To find out which pressure brought the volume per atom of Sc2Hf2InN5 (R-3m) to 12.912 Å³ (within 0.090 Å³), I did a series of calculations in the chgnet package with CHGNet 0.3.0. The set of settings open to calculation was 0, 3, 6 and 12 GPa, and nothing else.

The starting point was 0 GPa, and the run there gave 13.466 Å³. The result so far was too high, and pressure lowers the volume per atom. That pointed to 6 GPa as the next setting, which gave 12.435 Å³. Drawing a straight line through the last two results put the target at roughly 3.2 GPa, so I ran the closest available setting, 3 GPa. It gave 12.888 Å³. Since that was close enough to 12.912 Å³, no further runs were needed.